We have 8 crystals that contain aluminium and want the one whose minimum direct gap is 0.954 eV, give or take 0.080 eV. Each candidate is calculated separately with LDA in CP2K.

The mean atomic mass is already known for every candidate, as listed below.

| candidate | structure | mean atomic mass (u) |
|---|---|---|
| Al2SbP | P3m1 | 51.67 |
| Sc2AlInN4 | P2/m | 35.97 |
| AlB2N3 | I-4m2 | 15.10 |
| AlBiS3 | P3m1 | 66.43 |
| Al2GaInS6 | R3 | 43.09 |
| Al3Ga2As2P3 | R3m | 46.32 |
| AlGaInN3 | P2_1 | 42.26 |
| AlB2N3 | P6_3/mcm | 15.10 |

For crystals that contain aluminium, previous results suggest that the mean atomic mass and the minimum direct gap tend to move in opposite directions. So a candidate with a higher mean atomic mass is likely to have a smaller minimum direct gap. I started with Al2GaInS6, which gives 1.749 eV. The result is above the target, so I moved to a crystal with a higher mean atomic mass, namely Al2SbP (51.67 u). That gives 0.332 eV. A linear estimate from the last two results suggests a mean atomic mass of about 47.90 u. Among those left, Al3Ga2As2P3 is closest with 46.32 u. Its result is 1.308 eV. So the search ends without a hit. Going by the results so far and the rule that guided the search, the crystal we want should have a mean atomic mass between 46.32 u and 51.67 u, but none of the candidates left untried falls in that window. The closest we got was Al3Ga2As2P3's, at 1.308 eV, after three runs.